The aim is to find the biaxial strain in the (001) plane at which the mean nearest-neighbour distance of SiC3 (P-4m2) equals 1.737 Å, within a tolerance of 0.002 Å. The calculations use GFN1-xTB in tblite. The set of settings at which calculations were possible is limited to 0, +1.5, +3 and +4.5 %.

A first run is made at 0 %, giving 1.696 Å.
The value obtained so far is too low. Since stretching a crystal usually moves its atoms apart, the next run uses +1.5 %, which gives 1.709 Å.
A linear estimate from the last two runs places the target near +4.7 %. The closest setting that can be used is +4.5 %, and there the value is 1.736 Å.
The result is therefore within the tolerance, and the search concludes.